Task: among 14 films with (010) faces, find one with an ionisation energy of 5.106 eV ± 0.100 eV. Each candidate is calculated separately with PBEsol in VASP 6.6.1.

The mean nearest-neighbour distance of each candidate is known from earlier calculations:

| candidate | crystal structure | film | mean nearest-neighbour distance (Å) |
|---|---|---|---|
| AlGaS3(010) | Cc | 12.8 Å | 2.2297 |
| Al2GaAs3(010) | Imm2 | 18.1 Å | 2.4489 |
| Ga4InP5(010) | Cm | 7.8 Å | 2.3494 |
| Al5SbAs3P(010) | Cm | 6.1 Å | 2.4326 |
| Al2Ga2SbAsP2(010) | Cm | 4.0 Å | 2.3531 |
| GaAlN2(010) | Pmc2_1 | 5.4 Å | 1.8320 |
| Al3SbAsP(010) | Cm | 6.1 Å | 2.4226 |
| ScTaO4(010) | P-1 | 15.3 Å | 1.9719 |
| ZnCd2SeS2(010) | Imm2 | 6.1 Å | 2.3917 |
| HfSiO4(010) | Cmmm | 16.3 Å | 1.8481 |
| YNbO4(010) | C2/c | 5.5 Å | 1.9045 |
| Sb4Te3S3(010) | Cm | 4.1 Å | 2.5462 |
| Sc2Ge2Te3Se2(010) | Cm | 8.5 Å | 2.6786 |
| Hf3TiO8(010) | Immm | 10.1 Å | 1.9549 |

In earlier results for films with (010) faces, mean nearest-neighbour distances and ionisation energies mostly move in opposite directions: a larger mean nearest-neighbour distance, a lower ionisation energy. The selection follows this trend.

First run: Sc2Ge2Te3Se2(010), giving 4.736 eV. Below the target. Next is Sb4Te3S3(010), whose mean nearest-neighbour distance is smaller at 2.5462 Å, with a result of 5.062 eV. This crystal matches the target value 5.106 eV, so the search stops after two runs.